At which biaxial strain in the (001) plane does the mean nearest-neighbour distance of SrNbO3 (cubic perovskite) come to 2.2071 Å, within 0.0010 Å? This is determined with PBE in VASP. Calculations are available for -2.4, -1.2, 0, +1.2 and +2.4 % only.

The search is started at 0 %, which gives 2.1991 Å. So far the value is too low. +1.2 % is tried next, since stretching a crystal usually moves its atoms apart. It gives 2.2044 Å. Since the last step fell short, the setting is moved further in the same direction, to +2.4 %. This yields 2.2107 Å. No available setting gives a value within the tolerance. The target of 2.2071 Å lies between the results for +1.2 % and +2.4 %, which are neighbours. Of these, +1.2 % is closer, at 2.2044 Å, and a linear estimate places the target at about +1.7 %.

Each run described above is listed in the table, in order of execution.

```
strain (%)  mean nearest-neighbour distance (Å)
0                                        2.1991
1.2                                      2.2044
2.4                                      2.2107
```